### Matching a target ionisation energy in AlGa2As3 (P3m1) through the thickness of a film with (11-20) faces

Which thickness of a film with (11-20) faces brings the ionisation energy of AlGa2As3 (P3m1) to 5.371 eV, give or take 0.010 eV? The calculations below, done with r2SCAN in VASP 6.6.1, settle it. As for the grid, it covers 4, 6, 8 and 10 Å and nothing in between, since no other settings could be run.

I began at 10 Å and got 5.321 eV. With the first run at the end of the range already too low, the search could only move one way. Running 6 Å gave 5.397 eV. With the target bracketed by 6 Å and 10 Å, a run at 8 Å follows, giving 5.366 eV. That matches 5.371 eV within tolerance, so the search is done.